## Control of the strain normal to the plane of Ni3Sn2Bi2 (C2/m) by way of the biaxial strain in the (001) plane

The aim is to find the biaxial strain in the (001) plane at which Ni3Sn2Bi2 (C2/m) has a strain normal to the plane of 0.798 %, to within 0.200 %. Each run uses PET-OMat-S in UPET. Runs can be performed at -1.5, -0.75, +0.75 and +1.5 % and at no other settings.

Starting at -1.5 %, the calculation returns 1.619 %. The value so far is too high. Since a crystal that is stretched in a plane usually gets thinner across it, the next setting is -0.75 %. It gives 0.779 %. The target was 0.798 %. This result is within the tolerance, so no further run is needed. An interpolation between the runs places the exact value of 0.798 % near -0.767 %.